## Screening of crystals that contain gallium for a target band gap

Of 15 crystals that contain gallium, one is sought whose band gap comes to 0.73 eV, within 0.09 eV. Each candidate is calculated in turn with r2SCAN in VASP. Relaxation of the crystal structures was done first, with PBE. The mean atomic mass of each candidate is already known:

```
candidate	structure	mean atomic mass (u)
GaIn3N4	P6_3mc	58.78
AlGaAg2S4	Aem2	55.09
Al3Ga3As4P2	Cm	54.31
YAlGa4N6	P3m1	39.90
GaIn2SbP2	P3m1	80.51
GaIn3Sb4	P-43m	112.65
AlGaSbAs	Pmm2	73.35
GaBPN	Pm	31.38
GaSb	I-4m2	95.74
MnGaGe	P4/nmm	65.76
Al3GaIn2N6	Cm	38.70
AlGaIn2O4	P-6m2	48.79
AlGaSbP	Pmm2	62.36
Ga2TeS	P4/mmm	74.78
ScGaO3	R3c	32.54
```

Among crystals that contain gallium, a higher mean atomic mass has mostly gone with a smaller band gap in earlier results, and the search uses this as a guide. The calculation for GaIn2SbP2 comes first and yields 0.00 eV. Since the value lies below the target, MnGaGe is chosen next for its lower mean atomic mass of 65.76 u. It yields 0.00 eV. Too low, so the search moves to a lower mean atomic mass. The choice is Al3Ga3As4P2, with 54.31 u, which gives 1.77 eV. Drawing a straight line through the last two results gives a mean atomic mass of about 61.04 u. AlGaSbP, with 62.36 u, lies nearest and yields 0.50 eV. By a linear estimate, the target lies at a mean atomic mass of about 60.90 u. The next candidate is GaIn3N4, nearest at 58.78 u, with a result of 0.33 eV. The result for GaIn3N4 moved away from the target, against the rule of thumb, so the mean atomic mass is not all that counts. Since the value lies below the target, AlGaAg2S4 is chosen next for its lower mean atomic mass of 55.09 u. It yields 0.76 eV. This crystal meets the target of 0.73 eV within the tolerance and is the one that was looked for.